Screening films with (001) faces for a given ionisation energy

Which of these 13 films with (001) faces has an ionisation energy of 4.576 eV, within 0.100 eV? We calculate the ionisation energy with HSE03 in VASP, one candidate at a time. The crystal structures were relaxed beforehand with a different method, PBEsol. Before starting, it helps to look at what is already known. The band gap of each candidate has been calculated before and is given below.

```
candidate      crystal structure                     film  band gap (eV)
YN(001)                        –    7 Å, Y at the surface            1.1
SnSiO4(001)              P-42_1m                   11.9 Å            1.4
Sr3Cd2O5(001)                  –  13 Å, Cd at the surface            1.4
MnF2(001)                 rutile                    9.9 Å            3.3
TlI(001)                       –   8 Å, Tl at the surface            3.7
MgO(001)               rock salt                   10.5 Å            4.7
YSc2N3(001)                    –   7 Å, Sc at the surface            0.7
ZrHfO4(001)               P2_1/c                    5.4 Å            4.8
CaS(001)               rock salt                    8.5 Å            3.3
SnO2(001)                   Pa-3                   10.2 Å            1.7
PbSe(001)              rock salt                    9.2 Å            1.1
KI(001)                        –    8 Å, K at the surface            4.5
AgCl(001)              rock salt                   10.9 Å            2.3
```

Earlier results for films with (001) faces show that those with a larger band gap mostly have a higher ionisation energy. We use this to guide the choice.

We begin with TlI(001), which gives 6.247 eV. Since we are above the target, we move to a smaller band gap. The candidate is SnO2(001) (1.7 eV), and it gives 8.236 eV. With SnO2(001), the result moved away from the target although the band gap pointed the other way. We take this into account and go on. Since we are above the target, we move to a smaller band gap. The candidate is YSc2N3(001) (0.7 eV), and it gives 4.252 eV. That is too low, so we turn to a crystal with a larger band gap: PbSe(001), with 1.1 eV. It gives 4.618 eV. This crystal meets the target of 4.576 eV within the tolerance, so it is the one we were looking for. The search took four runs.